### Target net spin moment per atom within crystals that contain gallium

We want a crystal with a net spin moment per atom of 0.610 μB, within 0.010 μB, from a list of 8 crystals that contain gallium. Method: LDA, program: SIESTA, one candidate per run. The table below gives the density of states near the Fermi level of each candidate, taken from earlier calculations.

```json
[
  {"candidate": "MnGaSe2I", "structure": "P2/m", "DOS within 0.2 eV of the Fermi level (states/eV per atom)": 0.417},
  {"candidate": "MnGaSe2Br", "structure": "P2/m", "DOS within 0.2 eV of the Fermi level (states/eV per atom)": 0.311},
  {"candidate": "Mn6GaSnC2", "structure": "P4/mmm", "DOS within 0.2 eV of the Fermi level (states/eV per atom)": 0.788},
  {"candidate": "Mn2GaNiN", "structure": "P4/mmm", "DOS within 0.2 eV of the Fermi level (states/eV per atom)": 0.588},
  {"candidate": "MnGa", "structure": "P4/mmm", "DOS within 0.2 eV of the Fermi level (states/eV per atom)": 0.489},
  {"candidate": "ScCrGa2", "structure": "P4/mmm", "DOS within 0.2 eV of the Fermi level (states/eV per atom)": 0.762},
  {"candidate": "MnGaSe2Cl", "structure": "P2/m", "DOS within 0.2 eV of the Fermi level (states/eV per atom)": 0.294},
  {"candidate": "Mn3GaC", "structure": "Pm-3m", "DOS within 0.2 eV of the Fermi level (states/eV per atom)": 0.786}
]
```

In earlier results for crystals that contain gallium, those with a higher density of states near the Fermi level mostly showed a smaller net spin moment per atom. So we lean on the density of states near the Fermi level when choosing.

Run 1 is MnGaSe2I, and the net spin moment per atom comes out as 0.856 μB. Too high, so we chose ScCrGa2, with a higher density of states near the Fermi level of 0.762 states/eV per atom. It gives 0.613 μB. This one fits 0.610 μB within the tolerance, so the search ends here after two runs.